# The volume per atom of crystals with the zinc-blende structure: locating a target value

Which of the 12 crystals with the zinc-blende structure has a volume per atom of 33.7 Å³? A result within 0.8 Å³ is accepted, and the volume per atom is obtained for each candidate separately from r2SCAN calculations in VASP 6.6.1. Below, each candidate is listed together with its known mean atomic mass.

```
candidate  mean atomic mass (u)
GaGe                         71
GaP                          50
GaSb                         96
HfN                          96
TaGe                        127
AuBr                        138
TiSb                         85
GdS                          95
AuI                         162
TaSn                        150
MnN                          34
CsSb                        127
```

The selection is guided by earlier results for crystals with the zinc-blende structure, in which a higher mean atomic mass mostly accompanies a larger volume per atom. GaGe is calculated first. The result is 23.3 Å³. A value below the target calls for a crystal with a higher mean atomic mass. The choice falls on GdS (95 u), which yields 29.8 Å³. The value lies below the target. A candidate with a higher mean atomic mass is therefore needed, and GaSb, with 96 u, is calculated, giving 28.9 Å³. Against expectation, GaSb has taken the search further from the target. Thus the mean atomic mass alone does not decide the outcome, and further candidates must be tried. Since the result falls short of the target, the next candidate should have a higher mean atomic mass. TaGe is chosen (127 u), and 24.7 Å³ is obtained. For TaGe, the value departs from the target instead of approaching it, which shows that the mean atomic mass is not the only factor. The search goes on. A value below the target calls for a crystal with a higher mean atomic mass. The choice falls on TaSn (150 u), which yields 31.1 Å³. From a linear estimate based on the last two results, the target should be met at a mean atomic mass near 159 u. The closest candidate left is AuI, with 162 u, for which 33.6 Å³ is obtained. This crystal meets the target within the tolerance, and no further candidates are examined after six runs.